## How the band gap of GeS (Pnma) responds to number of layers

At which number of layers does GeS (Pnma) have a band gap of 1.26 eV, to within 0.02 eV? We address this with LDA calculations in GPAW 26.7.0. The geometries used here come from an earlier relaxation with rev-vdW-DF2. Calculations could be carried out at 1, 2, 3 and 4 layers and at no other settings.

The first run, at 1 layer, gives 1.59 eV.

Since the first setting lies at one end of the range, a result that is too high leaves only one side open. The search moves to 2 layers. This run gives 1.37 eV.

The result moved toward the target but fell short. We continue to 3 layers. This gives 1.31 eV.

The last step went the right way but not far enough. The next run is at 4 layers, further on. It gives 1.26 eV.

This is close enough to the target value of 1.26 eV. The search therefore ends.